At which biaxial strain in the (110) plane does the band gap of Cs3TaO8 (I-42m) reach 3.084 eV, within 0.010 eV? Calculations with PBE in CP2K answer this. These calculations start from structures relaxed beforehand with r2SCAN. The calculations can be done at -1.5, 0, +1.5 and +3 % only.

The search begins at +3 %, with a result of 3.063 eV. The search started from an extreme setting. That run gave a value that was too low. All remaining settings therefore lie on one side. The next choice was +1.5 %, which gave 3.117 eV. Two neighbouring settings, +1.5 % and +3 %, bracket the target of 3.084 eV. Their results both fall outside the tolerance. No other settings lie between them. The best is +3 %, with 3.063 eV. Interpolating in a straight line gives about +2.4 %.